Among 15 crystals of space group R-3m, we look for an effective hole mass of 0.434 mₑ, within 0.040 mₑ. One candidate at a time, PBE calculations in VASP give the effective hole mass. The following table gives the minimum direct gap of the candidates, taken from earlier calculations.

```
candidate,minimum direct gap (eV)
GaP,1.14
ZrTiO4,1.80
Mg6HgS7,1.32
LiTlF4,2.83
ZrSi5N8,1.59
RbBiS2,1.74
ScGa6InN8,0.89
CsKBr2,4.22
Li4AgBr5,2.95
Hf5SnN8,1.64
Zr4HfO10,3.70
Sc3GaN4,1.57
Ti3Si3N8,1.46
Y3Ga2N5,0.92
Sc5Al2N7,1.29
```

For crystals of space group R-3m, earlier results link a larger minimum direct gap to a larger effective hole mass in most cases, and we pick candidates accordingly.

First comes ZrTiO4, with a result of 0.647 mₑ. We need a lower result, so we take Sc3GaN4, with a smaller minimum direct gap of 1.57 eV. The calculation gives 0.665 mₑ. The result for Sc3GaN4 moves away from the target, against the rule of thumb, so the minimum direct gap does not decide everything. Since the value is too high, we try Sc5Al2N7, which has a smaller minimum direct gap (1.29 eV). It gives 0.421 mₑ. So this crystal is the one we look for, found after three runs.